Finding a target maximum zone-centre phonon frequency without LO shift among crystals that contain palladium

The aim is to find, among 12 crystals that contain palladium, one with a maximum zone-centre phonon frequency without LO shift of 300.7 cm⁻¹ (tolerance 7.0 cm⁻¹). Each candidate is calculated in turn with PET-OMat-S in UPET 0.3.1. Earlier calculations give the following volumes per atom for the candidates:

```
candidate            volume per atom (Å³)
Pd12Sn3Sb (Pmm2)                   16.468
InPd2Sb (P4/mmm)                   18.928
Al3GaPd2 (Fmm2)                    16.574
CuAuPd4Sn2 (Pmmm)                  16.623
In2AuPd2 (P3m1)                    20.037
Co2Pd4Si3 (Amm2)                   13.300
MnFeCoPd (Pmmm)                    13.365
Ni2AuPdSn2 (P4/nmm)                17.151
Sc2ZnPd (Heusler)                  18.514
Ni2PdRuSi2Ge2 (Pm)                 14.039
VPdTe2S2 (P2/m)                    22.499
CoPd2Si6 (P-3m1)                   15.021
```

In crystals that contain palladium, the volume per atom and maximum zone-centre phonon frequency without LO shift have mostly moved in opposite directions in earlier results: a larger volume per atom, a lower maximum zone-centre phonon frequency without LO shift. That is used to pick the next candidate. I started with Sc2ZnPd. Result: 215.3 cm⁻¹. That is below target. Next is CoPd2Si6, with a smaller volume per atom of 15.021 Å³. Result: 366.6 cm⁻¹. A straight line through the last two results puts the target at a volume per atom of about 16.542 Å³. The closest remaining candidate is Al3GaPd2 (16.574 Å³), which gives 305.2 cm⁻¹. That is close enough to 300.7 cm⁻¹ to be within the tolerance, so this crystal is the one sought.